**Determination of the strain along [001] under uniaxial stress at which Ir (fcc) attains a specified mean nearest-neighbour distance**

For Ir (fcc), the strain along [001] under uniaxial stress is to be found at which the mean nearest-neighbour distance equals 2.7061 Å within 0.0010 Å. Runs are made with MEAM in LAMMPS. Runs are limited to the following settings: 0, +1.2, +2.4 and +3.6 %.

The first run, at 0 %, gives 2.7153 Å. The first run was made at an extreme of the available settings, and the value obtained was too high. Only the settings on one side therefore remain, and +2.4 % is taken next. It gives 2.6971 Å.

A linear estimate from the last two results places the target near +1.2 %. The closest setting available is +1.2 %, which yields 2.7059 Å. Agreement with the target within the tolerance is reached, and the search is closed, three runs having been made.